Which of 10 crystals of four elements has a minimum direct gap of 1.266 eV, within 0.100 eV? To answer this, the minimum direct gap is calculated candidate by candidate at the r2SCAN level using VASP.

Previously computed values of the formation energy are collected for all candidates in the following table.

```
candidate    structure  formation energy (eV/atom)
Al4SbP2N         P-4m2                     -0.5476
ZrTiPb2O6         I4/m                     -2.6522
ScZn2Al3O8          Cm                     -2.9163
NaLuCo4O8        F-43m                     -1.7995
Zr3Hf3N4O6          Cm                     -3.0255
BaSr2Sn3O9      P4/mmm                     -2.4871
ScAlIn2N4          I-4                     -0.9146
K2WOF4            Cmcm                     -2.5052
ScInCu2S4       P222_1                     -0.9969
Al2In4Sb3P3         Cm                     -0.2772
```

Earlier results for crystals of four elements indicate that those with a higher formation energy mostly have a smaller minimum direct gap, and this trend guides the choice of candidates.

For the first candidate, NaLuCo4O8, the calculated minimum direct gap is 1.677 eV. With the value too high, a higher formation energy is sought, and ScInCu2S4 (-0.9969 eV/atom) is selected. It returns 1.231 eV. As this matches the target within the tolerance, the crystal sought has been found and the search terminates.